## Matching a target volume per atom within crystals of space group P-3m1

This search covers 11 crystals of space group P-3m1. It looks for a volume per atom of 16.317 Å³, within 0.500 Å³. Each run is an optB88-vdW calculation in VASP 6.6.1 for a single candidate. Known mean atomic masses of the candidates:

```
candidate   mean atomic mass (u)
LuYN2                         73
Be2HgP2                       56
HfTiS4                        59
ZrHf2C3                       81
Sn3SeS2                       83
HfCu2P2                       74
Ba2AgAuBi2                   166
Al3Pt2                        94
CaAl2Ge2                      48
ZnPtSn2                      124
Al3Co2                        40
```

The choice of candidates relies on earlier results for crystals of space group P-3m1. There, the volume per atom mostly rises with the mean atomic mass. Those with a higher mean atomic mass mostly have a larger volume per atom. First, ZrHf2C3 is tried. Its volume per atom is 12.727 Å³. The result falls short. The search moves to a higher mean atomic mass. The candidate is Al3Pt2, at 94 u. The result is 16.299 Å³. This is the crystal looked for. The search concludes.